**Finding the biaxial strain in the (0001) plane that gives HfMoN2 (P-6m2) a chosen strain normal to the plane**

We want to find the biaxial strain in the (0001) plane at which HfMoN2 (P-6m2) has a strain normal to the plane of 1.840 %, within 0.200 %. To find it, we use calculations with PBE, carried out in GPAW. Calculations are available only at the following settings: -2, -1, +1 and +2 %.

Our starting point is +2 %, which gives −1.598 %. The value so far is too low. Since a crystal that is stretched in a plane usually gets thinner across it, the next setting should lie on the side this indicates, so we try +1 %. It gives −0.828 %. If we draw a straight line through the last two results, it meets the target near −2.5 %. We run at −2 %, the closest setting available, and obtain 1.962 %. The result lies within the tolerance, so no further runs are needed.